# Screening crystals that contain phosphorus by density

Our aim is a crystal with a density of 3.03 g/cm³, within 0.09 g/cm³, among 11 crystals that contain phosphorus. We calculate candidates one after the other with HSE06 in the unnamed plane-wave code.

The following table gives the known mean atomic mass for each candidate.

\begin{tabular}{lrr}
\hline
candidate & structure & mean atomic mass (u) \\
\hline
Al3AgAsPTe2 & I2\_12\_12\_1 & 69 \\
Ga3CuP2S2 & P-4m2 & 50 \\
Al5InP6 & C222 & 36 \\
Al2AsP & P2\_1/m & 40 \\
Ag3PSe4 & Pmn2\_1 & 84 \\
Ga5As2PN2 & R3m & 56 \\
AlB2SbAsP & Cm & 46 \\
Cd2Si2AsP3 & C2 & 56 \\
CdGeP2 & I-42d & 62 \\
MgGeP2 & I-42d & 40 \\
Ga2CuPSeS & C222\_1 & 57 \\
\hline
\end{tabular}

The search relies on earlier results for crystals that contain phosphorus, in which a higher mean atomic mass mostly comes with a higher density.

1. We start with Al5InP6, which gives 2.83 g/cm³.
2. Too low. We therefore turn to Al2AsP, whose mean atomic mass is higher at 40 u, and obtain 2.96 g/cm³.

This is the crystal in question, and the search ends after two runs.